### Determination of the biaxial strain in the (001) plane that yields a target volume per atom in V3Co4NiSi4 (Pm)

Calculations with PBE in VASP are used to find the biaxial strain in the (001) plane at which the volume per atom of V3Co4NiSi4 (Pm) is 11.83 Å³, within 0.02 Å³. The set of settings at which runs are possible is limited to -2.4, -1.6, -0.8 and 0 %.

The first run, at 0 %, gives 11.92 Å³. The current value is too high. It is known that stretching a crystal usually gives it more volume. The search therefore moves to -1.6 %, which yields 11.71 Å³. From a linear estimate based on the last two runs, the target lies at about -0.69 %. The next run is therefore made at -0.8 %, the nearest available setting, and gives 11.82 Å³. The target, 11.83 Å³, is thus reached within the tolerance after three runs.